Crystals that contain iridium: screening by Fermi velocity

Search among 9 crystals that contain iridium for one with a Fermi velocity of 4.5 ×10⁵ m/s, with a tolerance of 0.1 ×10⁵ m/s. The Fermi velocity of each candidate is calculated in turn, with vdW-DF-C09 in SIESTA 5.4.2.

Known mean nearest-neighbour distances of the candidates, taken from earlier calculations:

```json
[
  {"candidate": "Cu2Ir (CdI2 type)", "mean nearest-neighbour distance (Å)": 2.543},
  {"candidate": "CuIr (Cmmm)", "mean nearest-neighbour distance (Å)": 2.566},
  {"candidate": "VIr3 (Cu3Au type)", "mean nearest-neighbour distance (Å)": 2.687},
  {"candidate": "TaIr3 (Cu3Au type)", "mean nearest-neighbour distance (Å)": 2.752},
  {"candidate": "ScIr3 (Cu3Au type)", "mean nearest-neighbour distance (Å)": 2.756},
  {"candidate": "Co2NiIr (Pmm2)", "mean nearest-neighbour distance (Å)": 2.497},
  {"candidate": "AlIr (CsCl type)", "mean nearest-neighbour distance (Å)": 2.601},
  {"candidate": "PtIr (R-3m)", "mean nearest-neighbour distance (Å)": 2.738},
  {"candidate": "InCuAgIr (Pmmm)", "mean nearest-neighbour distance (Å)": 2.752}
]
```

Within crystals that contain iridium, earlier results mostly pair a larger mean nearest-neighbour distance with a higher Fermi velocity. The selection follows this.

First candidate: PtIr, with a Fermi velocity of 4.9 ×10⁵ m/s. The result lies above the target, so the search moves to a smaller mean nearest-neighbour distance. AlIr, at 2.601 Å, gives 4.4 ×10⁵ m/s. This is the crystal we were looking for, so the search stops here.